The volume per atom of Si3Ge2SnN8 (Pm) should come to 12.180 Å³, within 0.009 Å³. The question is which strain along [100] under uniaxial stress achieves this. Runs with SevenNet-0 in SevenNet are used to find out. The search is limited to -3, -2, -1 and 0 %. Runs cannot be made at any other setting.

First run: at 0 %, the value is 12.297 Å³.

The value so far is too high. It is known that stretching a crystal usually gives it more volume. The next setting is therefore -2 %. It gives 12.183 Å³.

That is close enough to 12.180 Å³. No further runs are needed.